The question was at which strain along [100] under uniaxial stress Si2N2O (Cmc2_1) would have a maximum zone-centre phonon frequency without LO shift of 1070.74 cm⁻¹, to within 3.00 cm⁻¹. Calculations with PBE in VASP were used to answer it. For this question, the available settings were -2, -1, 0, +1 and +2 %, and each run used one of these values.

A first run was made at 0 %. It gave 1041.31 cm⁻¹.

The value was below the target. Since one run could not show the direction, a second run was made at −2 %, which gave 1069.03 cm⁻¹.

This was within the tolerance of the target, so the search ended.